For CsSnI2Br (P4/mmm), the strain along [100] under uniaxial stress giving a volume per atom of 45.49 Å³ within 0.05 Å³ is located with PET-MAD-S 1.6 calculations in UPET. Computations were restricted to -1.5, -0.75, 0, +0.75 and +1.5 %.

The first run, at 0 %, gives 45.08 Å³. The value so far is too low. Since stretching a crystal usually gives it more volume, the next setting is +1.5 %, which gives 45.61 Å³.

The results at 0 % and +1.5 % bracket the target. A run at +0.75 %, between the two, gives 45.34 Å³. Neither +0.75 % nor +1.5 %, which are neighbours among the available settings, gives a result within tolerance, although the target 45.49 Å³ lies between their results. Of the two, +1.5 % is closer, with 45.61 Å³. A linear estimate places the target at about +1.17 %.